This section finds the biaxial strain in the (11-20) plane at which the band gap of AlGaO3 (R32) comes to 4.21 eV, within 0.02 eV, using calculations with LDA in CP2K. The crystal structures had been relaxed with PBEsol before these calculations. Calculations are available only at -3.6, -2.4, -1.2 and 0 %.

Starting at -2.4 %, the result is 4.14 eV. The result lies below the target. Since one run cannot show the direction, a second one is made at 0 %. It yields 3.87 eV. The direction was wrong, so the search turns around to -3.6 %. It gives 4.22 eV. Since the value is now within the tolerance, no further runs are needed. The search took three runs in all.